Let's find which biaxial strain in the (001) plane brings the median optical transition energy of AuCl3 (P2_1/c) to 7.941 eV, within 0.020 eV. The calculations use r2SCAN+D3(BJ) (shifted to the G0W0@r2SCAN gap) in VASP 6.6.1. The set of possible runs is limited to 0, +0.75, +1.5 and +2.25 %.

So first we try +0.75 %. That gives 7.887 eV.

The result is too low. To find out which direction helps, we make a second run at +1.5 %, which comes out at 7.975 eV. Here we run out of settings. The target, 7.941 eV, falls between the results for +0.75 % and +1.5 %, which sit next to each other in the list, yet both miss the tolerance. The nearest is +1.5 % with 7.975 eV, and a linear estimate between them puts the target at roughly +1.21 %.